A screen of crystals that contain fluorine by effective electron mass

In this part we want to find which of 9 crystals that contain fluorine has an effective electron mass of 0.47 mₑ, within 0.04 mₑ. The effective electron mass is calculated for one candidate at a time with LDA in VASP. Before these calculations, the crystal structures had been relaxed with PBEsol.

For each candidate, the minimum direct gap is known from previous calculations:

| candidate | structure | minimum direct gap (eV) |
|---|---|---|
| TlHClF | Ima2 | 2.6 |
| RbBe2BO3F2 | R32 | 5.8 |
| Ba3Y2O5F2 | I4/mmm | 3.6 |
| Ba3Sc2O5F2 | I4/mmm | 4.1 |
| MgHfF6 | R-3 | 7.3 |
| YOF | R-3m | 4.9 |
| LaOF | R-3m | 4.2 |
| Ba3In2O5F2 | I4/mmm | 2.6 |
| InOF | R-3m | 1.8 |

For crystals that contain fluorine, a larger minimum direct gap usually goes along with a larger effective electron mass, based on earlier results. This helped us choose the next candidate.

We started with Ba3In2O5F2, which gives 0.32 mₑ.

This is lower than we want, so we went to Ba3Sc2O5F2, whose minimum direct gap of 4.1 eV is larger. We get 0.63 mₑ.

The linear estimate from the last two results is a minimum direct gap of about 3.3 eV. We chose Ba3Y2O5F2, the nearest of those left at 3.6 eV, and got 0.45 mₑ.

Since this is within the tolerance of the target, we can stop here.